### Finding a crystal with a chosen minimum direct gap among crystals that contain silicon

Calculations with PBE in CP2K 2026.2 are used to find, among 11 crystals that contain silicon, one whose minimum direct gap is 4.04 eV within 0.10 eV. Candidates are taken one at a time. All crystal structures were relaxed beforehand with r2SCAN. The table below gives the known mean atomic mass of each candidate.

```
candidate      structure  mean atomic mass (u)
SiGeSn4O8           P3m1                 50.25
Zr2Hf4SiGeO16      P-4m2                 52.21
SiGeSnSe6             Cc                 77.03
NaAlSiO4            P6_3                 20.29
Si7GeC8             P3m1                 22.83
Rb2SiF6            Fm-3m                 34.78
Si2GeO6             C2/c                 24.98
Si2GeO6             C222                 24.98
SiGeSnO6              P1                 35.05
ZrSi2GeO8           P3m1                 29.00
Si2Ge3SnN8            Pm                 36.06
```

Previous work on crystals that contain silicon shows that a higher mean atomic mass usually goes with a smaller minimum direct gap. Within crystals that contain silicon, this serves as a guide when choosing which candidate to calculate.

Beginning with SiGeSnSe6, the result is 1.36 eV. Too low, so the search moves to a lower mean atomic mass. Zr2Hf4SiGeO16, at 52.21 u, yields 3.94 eV. The crystal sought has therefore been found, after two runs.